**Screening crystals of space group P4/mcc for a specified volume per atom**

The question was which of 12 crystals of space group P4/mcc has a volume per atom of 12.5 Å³, within 0.1 Å³. The volume per atom was calculated with SevenNet-l3i5 in SevenNet, for one candidate at a time.

Below, each candidate is given with its mean atomic mass, which was known in advance.

```json
[
  {"candidate": "Sr2TaGaO6", "mean atomic mass (u)": 52},
  {"candidate": "Sr2ZrHfO6", "mean atomic mass (u)": 54},
  {"candidate": "ZrTiPb2O6", "mean atomic mass (u)": 65},
  {"candidate": "La2ScAlO6", "mean atomic mass (u)": 45},
  {"candidate": "Mg2ZrTiO6", "mean atomic mass (u)": 28},
  {"candidate": "TaS4", "mean atomic mass (u)": 62},
  {"candidate": "Ca2ZrTiO6", "mean atomic mass (u)": 32},
  {"candidate": "Sr2TiSnO6", "mean atomic mass (u)": 44},
  {"candidate": "Sr2HfTiO6", "mean atomic mass (u)": 50},
  {"candidate": "Sr2ZrSnO6", "mean atomic mass (u)": 48},
  {"candidate": "Sr2TaAlO6", "mean atomic mass (u)": 48},
  {"candidate": "Sr2ZrTiO6", "mean atomic mass (u)": 41}
]
```

The candidates were chosen with the help of earlier results for crystals of space group P4/mcc, in which a higher mean atomic mass mostly goes together with a larger volume per atom.

For Sr2ZrSnO6, the first candidate, the volume per atom came out as 14.1 Å³. Too high a result was obtained, and the next candidate, Sr2ZrTiO6, was picked for its lower mean atomic mass of 41 u. Its result is 13.4 Å³. From a straight line through the last two results, a mean atomic mass of about 32 u would be needed. Ca2ZrTiO6, with 32 u, is the closest of those left and gave 12.6 Å³. This lies within the tolerance, and the search was stopped after three runs, with this crystal as the result.